Sought is the crystal among 11 films with (110) faces with an electron affinity of 0.89 eV, within 0.10 eV. The electron affinity is calculated one candidate at a time with PBE+D3(BJ) in CP2K. Structures relaxed beforehand with PBEsol were used.

For each candidate, the band gap from previous calculations is shown in the table below.

| candidate | crystal structure | film | band gap (eV) |
|---|---|---|---|
| InN(110) | zinc blende | 7.1 Å | 0.667 |
| GaInP2(110) | Pmn2_1 | 10.7 Å | 1.208 |
| MgS(110) | rock salt | 9.2 Å | 1.268 |
| AlCuSe2(110) | I-42d | 5.9 Å | 0.661 |
| Mg3ZnO4(110) | P4/mmm | 10.6 Å | 2.421 |
| BP(110) | zinc blende | 8.0 Å | 0.613 |
| Rb4HCl3(110) | P4/mmm | 16.1 Å | 3.104 |
| BAs(110) | zinc blende | 11.8 Å | 0.191 |
| Ga2InAs3(110) | Cmc2_1 | 8.0 Å | 1.340 |
| Ca2ZnN2(110) | I4/mmm | 10.0 Å | 0.982 |
| BaSrBiCl(110) | P4/mmm | 9.9 Å | 0.488 |

Earlier results for films with (110) faces show that those with a larger band gap mostly have a smaller electron affinity. This is used to guide the choice of candidates.

First, MgS(110) is calculated. Its electron affinity is 3.85 eV.

This is too high, so a crystal with a larger band gap is taken next: Rb4HCl3(110), with 3.104 eV. It gives 0.83 eV.

The crystal sought is thus identified after two runs.